Crystals that contain sodium screened by elastic constant C12

Our candidates are 11 crystals that contain sodium. The goal is an elastic constant C12 of 43 GPa, within 2 GPa. Each calculation uses PET-OMAD-S+D3(BJ) in UPET and covers one crystal. Here is the mean nearest-neighbour distance of each candidate, as found in earlier calculations.

<table>
<tr><th>candidate</th><th>structure</th><th>mean nearest-neighbour distance (Å)</th></tr>
<tr><td>NaLi2As</td><td>Heusler</td><td>2.6883</td></tr>
<tr><td>NaCdP</td><td>P6_3mc</td><td>2.6039</td></tr>
<tr><td>NaLiCl2</td><td>P4/mmm</td><td>2.6407</td></tr>
<tr><td>NaAlSi2N4</td><td>I-4</td><td>1.8197</td></tr>
<tr><td>NaTaO3</td><td>P4/mbm</td><td>2.0709</td></tr>
<tr><td>NaVSeS</td><td>P-6m2</td><td>2.4828</td></tr>
<tr><td>Na2O</td><td>Pn-3m</td><td>2.1390</td></tr>
<tr><td>NaTaSeS</td><td>P-6m2</td><td>2.5763</td></tr>
<tr><td>BaNa2S2</td><td>P-3m1</td><td>2.8330</td></tr>
<tr><td>NaInCd2Se4</td><td>I-42m</td><td>2.6020</td></tr>
<tr><td>NaSrIn3P4</td><td>P-43m</td><td>2.6176</td></tr>
</table>

Earlier results give us a rule of thumb for crystals that contain sodium. When the mean nearest-neighbour distance is larger, the elastic constant C12 is mostly lower. This guides which candidate we try.

We start with NaTaO3. The result is 84 GPa. That is too high. So next we pick a crystal with a larger mean nearest-neighbour distance: NaVSeS, at 2.4828 Å. It gives 48 GPa. A straight line through the last two results puts the target at a mean nearest-neighbour distance of about 2.5400 Å. Of the crystals left, NaTaSeS comes nearest, at 2.5763 Å. It gives 59 GPa. The rule of thumb fails for NaTaSeS. Its result is further from the target. Other things matter besides the mean nearest-neighbour distance. We go on. We are above the target. So we look for a larger mean nearest-neighbour distance. NaLi2As, at 2.6883 Å, gives 25 GPa. A linear estimate through the last two points gives a mean nearest-neighbour distance of about 2.6290 Å. Among the remaining crystals, NaSrIn3P4 is nearest (2.6176 Å). We get 42 GPa. It meets the target within the tolerance. We have found our crystal.